### Finding the biaxial strain in the (0001) plane that gives AlGaO3 (R3c) a chosen electronic permittivity

Runs with r2SCAN in the unnamed plane-wave code are used to find the biaxial strain in the (0001) plane that brings the electronic permittivity of AlGaO3 (R3c) to 3.61, within 0.01. Calculations are available only at 0, +1.2, +2.4 and +3.6 %.

The first result, at 0 %, is 3.52. Too low at the end of the range: the first run leaves only one side to search. Running +2.4 % next gives 3.61. This is within the tolerance, so the search ends after two runs.